## Determination of the biaxial strain in the (0001) plane that gives TaNb5N6 (P-62m) a prescribed strain normal to the plane

The question considered here is at which biaxial strain in the (0001) plane the strain normal to the plane of TaNb5N6 (P-62m) reaches 1.0 %, to within 0.1 %. It is answered by calculations with LDA in VASP. The available settings are restricted to -1.6, -0.8, +0.8 and +1.6 %, and no intermediate values can be computed.

At -0.8 %, the starting point, the result is 0.5 %. The value obtained so far is too low. Since a crystal that is stretched in a plane usually gets thinner across it, the next run is made at -1.6 %, which gives 1.0 %. The target is reached at -1.6 %, with 1.0 %. A total of two runs was needed.